# Screening crystals that contain mercury for a target volume per atom

We look for a crystal with a volume per atom of 20.655 Å³, within 0.500 Å³, among 10 crystals that contain mercury. Each candidate is calculated separately with PET-OMat-S, using UPET. For all candidates, the mean atomic mass is known in advance, as shown below.

```
candidate	mean atomic mass (u)
HgP4 (P4_12_12)	64.90
Sc6AlHgC2 (P4/mmm)	52.13
Hg2AsCl (R3m)	127.89
CdHgSeS (R3m)	106.01
ScVHg (I4mm)	98.83
ZnHg8Te6S3 (P31m)	140.66
NaLi2Hg (Heusler)	59.37
Zn2CdHg2Te5 (Imm2)	128.23
Cd2Hg2SeS3 (P3m1)	100.14
Hg4TeSeS2 (Amm2)	134.13
```

Previous work on crystals that contain mercury indicates that a higher mean atomic mass usually accompanies a larger volume per atom. This relation helps decide which candidate to try next.

The first calculation, for Zn2CdHg2Te5, yields a volume per atom of 33.736 Å³.

The result lies above the target, so the next choice is NaLi2Hg, with a lower mean atomic mass of 59.37 u. This gives 20.632 Å³.

The result falls within the tolerance, so this crystal is the one sought, found after two runs.